Target: an ionisation energy of 5.589 eV, within 0.060 eV, among 10 films that contain germanium. Calculations are HSE06 in the unnamed code, one candidate per run. The structures are not relaxed at this level. I took them from an r2SCAN relaxation done beforehand. The band gap for every candidate is known from previous runs. Here they are:

| candidate | crystal structure | film | band gap (eV) |
|---|---|---|---|
| TiNiGe(110) | half-Heusler | 7.9 Å | 0.4 |
| Si2GeSn(11-20) | R3m | 4.1 Å, H-capped | 2.7 |
| Si6GeC(11-20) | R3m | 3.7 Å | 1.1 |
| BaAlGeF(101) | P4/nmm | 3.9 Å | 1.3 |
| Mg2Ge(110) | antifluorite | 6.7 Å | 0.2 |
| HfGeSe(100) | P4/nmm | 7.4 Å | 0.2 |
| Cu2GeS3(010) | Imm2 | 22.1 Å | 0.7 |
| Cu2GeTeS2(100) | Imm2 | 7.8 Å | 1.2 |
| HgGeS(11-20) | P3m1 | 7.1 Å | 1.5 |
| CuGeAsSe(11-20) | R3m | 3.9 Å | 1.7 |

I go by a trend among films that contain germanium: a larger band gap usually comes with a higher ionisation energy.

I started with TiNiGe(110) and got 4.277 eV.

That is too low, so next is a crystal with a larger band gap: CuGeAsSe(11-20), at 1.7 eV. It gives 5.709 eV.

Linear estimate: band gap about 1.6 eV. Nearest remaining: HgGeS(11-20), 1.5 eV. Result: 5.569 eV.

Close enough to 5.589 eV. This is the one.